Calculations with PET-OMAD-S in UPET 0.3.1, made for one candidate at a time, are to find which of 12 crystals that contain aluminium has a Young's modulus of 232 GPa, within 10 GPa. For each candidate the mean nearest-neighbour distance is already known from earlier work of this kind and appears in the table that follows.

| candidate | structure | mean nearest-neighbour distance (Å) |
|---|---|---|
| AlGaB2N4 | R3m | 1.66 |
| AlGaIn2Sb4 | Cm | 2.70 |
| AlTlPN | Pmc2_1 | 2.11 |
| AlIn4As5 | Cm | 2.56 |
| YAl4N5 | Immm | 2.03 |
| YSc4AlN6 | C2 | 2.19 |
| AlCu2Ag2 | I4mm | 2.57 |
| Al3Ga2B3N8 | Pm | 1.70 |
| Ba3Al3Si2GeH3 | R3 | 2.14 |
| AlB4As5 | Imm2 | 2.11 |
| Al2CuAg | R3m | 2.62 |
| YSc3AlN5 | Cm | 2.16 |

Earlier results for crystals that contain aluminium show that those with a larger mean nearest-neighbour distance mostly have a lower Young's modulus. This relation guides the choice among the candidates.

AlGaIn2Sb4 is taken first, with a result of 61 GPa. To raise the value, a crystal with a smaller mean nearest-neighbour distance is needed. YSc4AlN6, with 2.19 Å, gives 338 GPa. The value exceeds the target, so the search moves to a larger mean nearest-neighbour distance, taking AlIn4As5 (2.56 Å). Its result is 67 GPa. After three runs, the search closes without a crystal of the required kind. The rule applied throughout, together with the values obtained, points to a mean nearest-neighbour distance between 2.19 Å and 2.56 Å, yet no remaining candidate lies in that range. Of the computed crystals, YSc4AlN6 comes nearest, with 338 GPa.